## Finding the share of Se replaced by S that gives MgSe (wurtzite) the wanted bulk modulus

Question: which share of Se replaced by S brings the bulk modulus of MgSe (wurtzite) to 58.2 GPa, within 0.5 GPa? We use PBEsol calculations in VASP 6.6.1 to find out. You can run the calculation at 0, 33.3, 50, 83.3 and 100 %, but at no other setting.

The search starts at 33.3 %, with a result of 51.2 GPa. This is too low. One run does not show which way to go. So we make a second run at 83.3 %. It gives 56.4 GPa.

The result moved toward the target but did not reach it. So we go on to 100 % and get 58.2 GPa. This lies within the tolerance. The search took three runs.